### Which strain along [1-100] under uniaxial stress gives La2SO2 (P-3m1) the wanted mean nearest-neighbour distance

The task was to set the strain along [1-100] under uniaxial stress so that La2SO2 (P-3m1) had a mean nearest-neighbour distance of 2.525 Å, within 0.002 Å. Calculations with PBEsol in GPAW 26.7.0 answered it. Runs were possible only at -3, -2, -1 and 0 %.

The search began at −3 %, which gave 2.492 Å. Stretching a crystal usually moves its atoms apart. The value so far was too low, so this fixed the side to search. We ran −2 % and obtained 2.503 Å. From the last two runs, a straight line gave about 0.0 %. We took 0 %, the closest available. It gave 2.524 Å. That fell within the tolerance. No further run was needed.